**Determination of the biaxial strain in the (010) plane that yields a target density in SrCu2N2 (P2/m)**

At which biaxial strain in the (010) plane does the density of SrCu2N2 (P2/m) come to 5.76 g/cm³, within 0.01 g/cm³? This is determined from SevenNet-0 calculations carried out in SevenNet. Runs can be performed at -1.5, -0.75, 0, +0.75 and +1.5 % and at no other settings.

The search begins at 0 %, where the value is 5.65 g/cm³. The current value is too low. It is known that stretching a crystal usually lowers its density. The search therefore moves to −0.75 %, which yields 5.71 g/cm³.

A straight line through the last two runs reaches the target at about −1.38 %. The nearest available setting, −1.5 %, gives 5.77 g/cm³. Since this is within the tolerance, the search terminates here, having required three runs.